### Control of birefringence in GaAlN2 (P3m1) by biaxial strain in the (0001) plane

In this example, runs with r2SCAN in the unnamed plane-wave code are made at different settings of biaxial strain in the (0001) plane until the birefringence of GaAlN2 (P3m1) lies within 0.0030 of -0.0004. The crystal structures were relaxed beforehand with PBEsol. The admissible settings are -3, -1.5, 0, +1.5 and +3 %, and no values between them are computed.

A first calculation at -3 % gives 0.0689. An extreme setting was used first, and the value it produced is above the target. Because no setting lies further out, the search proceeds inward to -1.5 %, which gives 0.0504.

A straight line through the last two runs reaches the target at about +2.6 %. The nearest available setting is +3 %, which gives 0.0000. The target is reached within the tolerance after three runs, and the search ends here.